We want the strain along [11-20] under uniaxial stress at which GaIn3As3P (R3m) has a density of 5.314 g/cm³. A tolerance of 0.007 g/cm³ is allowed. The runs use PBEsol in VASP. Only -3, -1.5, 0, +1.5 and +3 % can be used as settings.

The search begins at +1.5 %, where the value is 5.280 g/cm³. The current result is too low. We know that stretching a crystal usually lowers its density. So we move to 0 %. The result there is 5.313 g/cm³. This meets the target of 5.314 g/cm³. The search took two runs.